# Search over biaxial strain in the (100) plane for a target density in Ga2O3 (C2/m)

The aim here is to find the biaxial strain in the (100) plane at which the density of Ga2O3 (C2/m) reaches 5.61 g/cm³ within 0.01 g/cm³, using PET-OMat-S calculations in UPET 0.3.1. Runs are available at -2.4, -1.2, 0, +1.2 and +2.4 % and at no other settings, which means the setting in question can only be one of these.

The initial run is made at 0 % and gives 5.66 g/cm³. It is known that stretching a crystal usually lowers its density. With the current value too high, this pointed the search toward +2.4 %, and the run there gave 5.55 g/cm³.

A straight line through the last two runs reaches the target at about +1.1 %, so the nearest available setting, +1.2 %, is taken next and gives 5.60 g/cm³. That is close enough to 5.61 g/cm³ to fall within the tolerance, and no further runs were needed.